To find the strain along [110] under uniaxial stress at which the mean nearest-neighbour distance of SrHfO3 (I4/mcm) is 2.1478 Å, within 0.0006 Å, I ran a series of calculations with LDA in SIESTA 5.4.2. The settings open to us are -1.5, -0.75, 0, +0.75 and +1.5 %, and no other values can be run.

The first setting was +0.75 %, with a result of 2.1544 Å. Since the value was too high and stretching a crystal usually moves its atoms apart, the sensible next step was 0 %. It gave 2.1530 Å.

Going on in the same direction, to -0.75 %, seemed the natural next step, since the last one had not gone far enough. The result there was 2.1481 Å. Since this lies within the tolerance, the search was complete after three runs.